## Finding the pressure that gives Si3Ge7 (R3m) a chosen density

We want the pressure that brings the density of Si3Ge7 (R3m) to 4.369 g/cm³, to within 0.006 g/cm³. Calculations with PBE in Quantum ESPRESSO 7.5 are used to find it. Only the settings 0, 0.5, 1 and 2 GPa can be used for runs.

The first run, at 0 GPa, gives 4.341 g/cm³.
The next run uses 0.5 GPa. It was chosen because the value so far is too low and because pressure raises the density. The result is 4.373 g/cm³.
With that, the target is reached within the tolerance and the workflow stops.
From interpolation between the runs, the setting for exactly 4.369 g/cm³ is about 0.437 GPa.